Finding the pressure that gives ZnCdSe2 (P-4m2) a chosen lattice parameter a

Calculations with PBEsol in CP2K determine the pressure that brings the lattice parameter a of ZnCdSe2 (P-4m2) to 4.06 Å within 0.01 Å. Runs are possible only at 0, 2, 4 and 6 GPa.

The first run, at 0 GPa, gives 4.15 Å. As pressure usually shortens the lattice parameters, a value that is too high points to 4 GPa. That run gives 4.06 Å. The search is complete after two runs, as this result lies within tolerance.